### Biaxial strain in the (0001) plane needed for a given in-plane stress in CsLi3S2 (P-3m1)

Which biaxial strain in the (0001) plane gives CsLi3S2 (P-3m1) an in-plane stress of 0.26 GPa, within 0.03 GPa? Runs with PBE in Quantum ESPRESSO settle it. The available settings are -2, -1, +1 and +2 %, and no others can be run.

At +1 % the result is 0.15 GPa. The current value is too low. It is known that more stretching needs more tensile stress. This points to +2 %, and the run there gives 0.27 GPa. This meets the target of 0.26 GPa within the tolerance, and the search ends after two runs. An interpolation between the runs gives about +1.92 % for exactly 0.26 GPa.